**How the strain along [100] under uniaxial stress sets the transverse strain of Co4SiGe7 (C2)**

Here we want to know what strain along [100] under uniaxial stress brings the transverse strain of Co4SiGe7 (C2) to 0.42 %, within a tolerance of 0.04 %. Each step is a calculation with PET-OMat-S using UPET. Keep in mind that runs can only be done at the following settings: -1.5, -0.75, +0.75 and +1.5 %.

Our first try is at +1.5 %, and it gives -0.41 %. So far the value is too low. Since a crystal that is stretched in one direction usually shrinks across it, the next setting should lie on the side this points to, so we try -0.75 %. It gives 0.21 %.

A straight line through the last two runs reaches the target at about -1.51 %. The nearest available setting is -1.5 %, which gives 0.44 %. We are now within the tolerance, which ends the search after three runs.